For NiPt2IrSi4 (Pm), the aim was to find the strain along [001] under uniaxial stress at which the density came to 10.911 g/cm³, to within 0.008 g/cm³. This was done by calculations with PBE, using VASP. Calculations could be performed at -1.5, 0, +1.5 and +3 %, and at these settings alone.

The value obtained in the first run, at 0 %, was 10.859 g/cm³. Because stretching a crystal usually lowers its density, and the value up to this point was too low, -1.5 % was taken as the next setting. It yielded 10.913 g/cm³. This met the target: at -1.5 %, the value was 10.913 g/cm³, after two runs in all.